Using Quantum ESPRESSO at the PBE level, I search 13 crystals of space group R-3m for a mean nearest-neighbour distance of 2.948 Å, with a tolerance of 0.050 Å, calculating one candidate at a time.

I use the known mean atomic mass of the candidates, given below, to guide the search.

```
candidate	mean atomic mass (u)
Sr2NCl	56.17
K3Au3Sb2	118.97
MgZrN2	35.89
K2ZrB2O6	26.09
Fe3SnPb	98.69
Ta2Nb3C5	70.07
Zr2Nb2MoC5	52.43
In4SiGe3O14	42.24
AlMo	61.47
Hf2Ti2VN5	57.37
GaInN2	53.14
LiAu4	158.96
CaCN2	20.03
```

Earlier results for crystals of space group R-3m show that those with a higher mean atomic mass mostly have a larger mean nearest-neighbour distance. I use this trend to guide the choice of the next candidate.

Zr2Nb2MoC5 is calculated first and gives 2.258 Å. Too low. A crystal with a higher mean atomic mass comes next, namely K3Au3Sb2 at 118.97 u, which gives 3.066 Å. Drawing a straight line through the two most recent results, I place the target at a mean atomic mass of about 109.25 u. Among those left, Fe3SnPb (98.69 u) lies nearest and gives 2.625 Å. For a target of 2.948 Å, the results so far narrow the expected mean atomic mass to the interval from 98.69 u to 118.97 u. None of the untried candidates lies within this interval, and the search therefore ends without a hit. The best result, obtained for K3Au3Sb2, was 3.066 Å.